For MgZnO2 (P4/mmm), which biaxial strain in the (001) plane gives a volume per atom of 9.89 Å³, within 0.02 Å³? Each run is a PET-OMAD-S calculation in UPET. The calculations can be done at 0, +1, +2 and +3 % and at no other setting.

The first run is at 0 %. It gives 9.55 Å³.

Because stretching a crystal usually gives it more volume and the current value is too low, the next setting to try is +1 %. This yields 9.66 Å³.

By a linear estimate the target lies near +3.1 %. The nearest setting available is +3 %. Result: 9.90 Å³.

This lies within the tolerance. The search ends.